Biaxial strain in the (0001) plane and the minimum optical phonon frequency of Al2CS (R3m): locating a target value

We want the minimum optical phonon frequency of Al2CS (R3m) to be 148 cm⁻¹, within 1 cm⁻¹. The question is which biaxial strain in the (0001) plane gives this. Calculations with PBE in the unnamed code answer it. Calculations are available only at -3.6, -2.4, -1.2 and 0 %.

The first run is at -2.4 %. It gives 143 cm⁻¹.

This is too low. One run does not show which way to go. So a second run is made at 0 %. It gives 148 cm⁻¹. That is within the tolerance, and no further run is needed.